The question addressed was at what biaxial strain in the (0001) plane the band gap of Cd4Te2SeS (P3m1) would be 0.490 eV, with a tolerance of 0.009 eV. It was answered by a series of r2SCAN calculations in VASP. Only the settings -1.5, -0.75, 0, +0.75 and +1.5 % were accessible to the calculations.

At 0 %, the initial calculation yielded 0.584 eV.

Being too high, the result called for a second run, since one run alone did not indicate the direction. At +0.75 %, the value was 0.625 eV.

From a linear estimate based on the last two runs, the target was expected at about -1.72 %. The next run, at -1.5 %, gave 0.492 eV.

The value was within the tolerance, so the search concluded after three runs.